For Zr2Hf3Ti2Si5 (C2), the pressure that brings the mean nearest-neighbour distance to 2.687 Å within 0.002 Å was sought through calculations with r2SCAN in VASP. No settings other than 0, 1.5, 3, 4.5 and 6 GPa can be used in the calculations.

The search was begun at 4.5 GPa, where 2.695 Å was obtained. Because pressure usually brings the atoms closer together, a value that is too high indicates on which side the next setting should lie. Accordingly, 6 GPa was tried, with a result of 2.688 Å. This result is within the tolerance, so the search was concluded.